Using GLLB-SC in GPAW, runs at several settings of pressure are made until the minimum direct gap of CaTi2GeO6 (Fm-3m) lies within 0.007 eV of 4.173 eV. All structures come from an earlier relaxation with PBEsol, a different method. Runs can be done only at 0, 3, 6 and 9 GPa.

To begin, 0 GPa is tried, giving 4.126 eV. Result of the first run: too low, at an extreme setting. That leaves the settings on one side only. Next: 6 GPa, which gives 4.218 eV. A straight line through the last two runs reaches the target at about 3.1 GPa. The nearest available setting is 3 GPa, which gives 4.172 eV. That result is close enough to the target of 4.173 eV, and the search stops after three runs.